To find the strain along [010] under uniaxial stress for which the uniaxial stress of Si4Ge3C (Amm2) is 1.11 GPa (within 0.30 GPa), I ran a series of PBEsol calculations in GPAW 26.7.0. Only -1.6, -0.8, +0.8 and +1.6 % can be used as settings.

I started at +1.6 %, which gives 2.46 GPa. At this point the result was too high. It is known that more stretching needs more tensile stress, so the next run used +0.8 % and gave 1.27 GPa. This falls within the tolerance, which ends the search after two runs.